This memo describes a search for the share of Ti replaced by Sn at which TiO2 (I4_1/amd) has a volume per atom of 13.5 Å³, within 0.1 Å³. Each run is a calculation with PBE0 in the unnamed plane-wave code. Runs are possible at 0, 25, 50, 75 and 100 % and at no other setting.

A first run at 25 % gives 11.9 Å³. The value is below the target. With only one run it is not yet clear which direction raises it, so the next run is at 0 %, which gives 11.3 Å³. A linear estimate from the last two runs puts the target at about 92 %. We run the nearest available setting, 100 %, and get 13.5 Å³. With this result inside the tolerance, the search for 13.5 Å³ is complete after three runs.